# Searching crystals that contain gallium for the desired band gap

This section follows a search through 11 crystals that contain gallium for a band gap of 5.695 eV, with a tolerance of 0.090 eV, where each candidate was calculated in turn with DD-r2SCANH in VASP. Before these calculations, all structures were relaxed with HSE06.

The candidates are listed below together with their mean atomic mass, known in advance.

| candidate | structure | mean atomic mass (u) |
|---|---|---|
| GaAgO2 | R-3m | 52.40 |
| GaN | zinc blende | 41.87 |
| GaBiSeO6 | P312 | 50.41 |
| GaBN2 | P-4m2 | 27.14 |
| GaB3N4 | P-43m | 19.77 |
| Ga3BN4 | P-43m | 34.50 |
| GaBiTeO6 | P312 | 55.81 |
| NaGaO2 | R-3m | 31.18 |
| GaBiSO6 | P312 | 45.20 |
| TaNb3Ga4O16 | C2 | 41.44 |
| GaWBiO6 | P312 | 62.06 |

For crystals that contain gallium, previous results indicate that the band gap is mostly smaller when the mean atomic mass is higher, and the search made use of this. GaWBiO6 is taken first, and its band gap comes to 3.001 eV. Since the result lies below the target, the next candidate has a lower mean atomic mass. It is GaBN2, at 27.14 u, and it gives 4.949 eV. The value is too low, which points to a crystal with a lower mean atomic mass, and GaB3N4, whose mean atomic mass is 19.77 u, yields 5.696 eV. This crystal meets the target within the tolerance and ends the search.